We search 14 crystals that contain aluminium for one with a band gap of 4.550 eV to within 0.200 eV. Candidates are calculated one after another using HSEsol in VASP 6.6.1. Relaxation of the crystal structures had been carried out earlier, with r2SCAN. Each candidate's mean atomic mass is available beforehand and is shown below.

| candidate | structure | mean atomic mass (u) |
|---|---|---|
| Y2AlInN4 | P-4m2 | 46.96 |
| Sc5Al3N8 | C2/m | 26.11 |
| YAlBN3 | P3m1 | 28.12 |
| Al3In2P5 | R3m | 46.55 |
| AlP | WC type | 28.98 |
| AlRh | CsCl type | 64.95 |
| AlGaSbAs | Pmm2 | 73.35 |
| MnAlSbS | R3m | 58.94 |
| AlIn2Sb2As | I-4m2 | 95.84 |
| AlN | zinc blende | 20.49 |
| MgHfAl2O6 | R32 | 35.28 |
| AlGaBN3 | P3m1 | 24.92 |
| AlInAs2 | P3m1 | 72.91 |
| LuYAl2O6 | P-3m1 | 41.38 |

The choice of the next candidate follows a tendency seen in earlier results for crystals that contain aluminium, where a higher mean atomic mass mostly goes with a smaller band gap.

1. For MnAlSbS, the first candidate, the band gap comes out as 1.199 eV.
2. The result lies below the target. Moving to a lower mean atomic mass, we calculate AlN (mean atomic mass 20.49 u) and find 4.493 eV.

The search thus ends with this crystal, which meets the target within the tolerance.